Thickness of a film with (10-10) faces as a means of fixing the work function of LiC6 (P6/mmm)

This experiment determines, with optB88-vdW in CP2K, the thickness of a film with (10-10) faces at which LiC6 (P6/mmm) has a work function within 0.008 eV of 5.818 eV. Geometries were taken from a prior relaxation with PBEsol. The available settings are limited to 3.7, 7.5, 11.2 and 14.9 Å, and each run uses one of these.

The first run is made at 11.2 Å and gives 5.840 eV.

The value exceeds the target, and one run does not show which way to go, so 14.9 Å is tried next. It gives 5.821 eV. This meets the target of 5.818 eV within the tolerance, and the search stops here.